Among 10 crystals of space group Cm that contain germanium, one with a bulk modulus of 46.2 GPa within 2.0 GPa is sought. PET-MAD-S 1.6 calculations in UPET treat one candidate at a time.

Known volume per atom of the candidates, from earlier calculations:

```
candidate,volume per atom (Å³)
Li4La4SiGe5,21.67
Si3Ge3PbC,19.88
Ge4Sn3Te6Se,29.55
Si2Ge3C5,11.41
PtGe4Te3Se2,23.98
Si7GeSn3C3,18.09
BaSr2CdSiGe4,25.99
Si4Ge4SnC,19.78
SiGe3Sn2,26.29
Si8GeC3,15.95
```

The candidates are crystals of space group Cm that contain germanium. Earlier results for crystals of space group Cm that contain germanium indicate that a larger volume per atom mostly comes with a lower bulk modulus, and this guides which candidate is tried.

The first candidate is Si3Ge3PbC, with a bulk modulus of 86.0 GPa. The result exceeds the target. Next is PtGe4Te3Se2, whose volume per atom is larger at 23.98 Å³, and it gives 48.9 GPa. A straight line through the last two results puts the target at a volume per atom of about 24.28 Å³. BaSr2CdSiGe4 comes nearest among those left (25.99 Å³) and gives 45.3 GPa. The search stops here, since this crystal meets the target. Total: three runs.